# Dependence of the Fermi velocity of AlCu2Au (Heusler) on pressure

At which pressure does the Fermi velocity of AlCu2Au (Heusler) come to 12.47 ×10⁵ m/s, within a tolerance of 0.01 ×10⁵ m/s? This is established through calculations with PBE using the unnamed plane-wave code. For this purpose, computations are limited to the values 0, 2.5, 5 and 7.5 GPa.

The first run, at 2.5 GPa, gives 12.35 ×10⁵ m/s. As the value is too low and the direction of change is not yet known, a second run at 0 GPa is performed, with a result of 12.29 ×10⁵ m/s. A linear estimate based on the last two results places the target near 7.5 GPa. The run is therefore made at 7.5 GPa, the closest available setting, and yields 12.47 ×10⁵ m/s. The result is therefore close enough to the target of 12.47 ×10⁵ m/s, and the search ends after three runs.